Among 10 point defects in crystals that contain nitrogen, one with a defect formation energy of 4.035 eV (tolerance 0.300 eV) is wanted. Candidates are calculated singly with PET-OMat-S in UPET. Previous calculations provide the outward shift of the neighbours of every candidate, as listed below.

| candidate | crystal structure | defect | mean outward shift of neighbours (Å) |
|---|---|---|---|
| Al2GaIn3N6 | P3m1 | N vacancy (next to 4 Al), cell of 35 atoms | 0.100 |
| AlB5N6 | R3 | B vacancy (site 1 of 3), cell of 47 atoms | 0.150 |
| CdGeAsN | P3m1 | Ge vacancy, cell of 35 atoms | 0.466 |
| ZrHf7CN7 | Cm | N vacancy (site 1 of 7), cell of 31 atoms | 0.040 |
| ZrTi2N3 | I4/mmm | Zr vacancy, cell of 29 atoms | 0.070 |
| HfTi2N3 | P-3m1 | Ti vacancy, cell of 23 atoms | 0.078 |
| YAl4GaN6 | Cm | N vacancy (site 1 of 6), cell of 35 atoms | -0.093 |
| AlIn2N3 | P3m1 | Al vacancy (site 2 of 2), cell of 35 atoms | 0.547 |
| ZrTiCrN3 | P3m1 | Ti-on-Zr antisite, cell of 24 atoms | -0.059 |
| Hf2Ti2NbN5 | Imm2 | Hf-on-Nb antisite, cell of 50 atoms | -0.036 |

The choice of candidate follows a trend seen in earlier results for point defects in crystals that contain nitrogen: a larger outward shift of the neighbours mostly comes with a higher defect formation energy. The search begins with the Hf-on-Nb antisite in Hf2Ti2NbN5, whose defect formation energy is -1.835 eV. The value falls short. The Ge vacancy in CdGeAsN, with a larger outward shift of the neighbours of 0.466 Å, is tried next and gives 3.764 eV. This crystal matches the target of 4.035 eV, and the search ends after two runs.